# LaYSc2O6 (R32): reaching a set density by adjusting pressure

For LaYSc2O6 (R32), I want to know at which pressure the density equals 5.31 g/cm³ to within 0.01 g/cm³. I run Quantum ESPRESSO with PBE at a series of settings to find out. For this question I am limited to the settings 0, 2, 4 and 8 GPa, and I cannot place runs between them.

My first calculation was at 0 GPa. The result is 5.24 g/cm³. The value so far was too low. Since pressure raises the density, I moved to 2 GPa, on the side this points to, and obtained 5.31 g/cm³. Since this is within the tolerance, no further runs were needed.